Goal: a density of 5.42 g/cm³ (within 0.02 g/cm³) for AlGa2AsN4 (P-4m2), to be reached by adjusting the pressure. All runs used LDA in the unnamed code. Runs were possible only at 0, 3, 6, 9 and 12 GPa.

Started at 0 GPa. Result: 5.25 g/cm³.

The value so far was too low. Since pressure raises the density, the next run used 3 GPa, on the side this pointed to, and gave 5.34 g/cm³.

The last two results, joined by a straight line, put the target near 5.7 GPa. The next run was at 6 GPa, the closest available, and gave 5.42 g/cm³.

This result was close enough to the target of 5.42 g/cm³, within the tolerance, and the search was finished.

Runs, in the order made:

| pressure (GPa) | density (g/cm³) |
|---|---|
| 0 | 5.25 |
| 3 | 5.34 |
| 6 | 5.42 |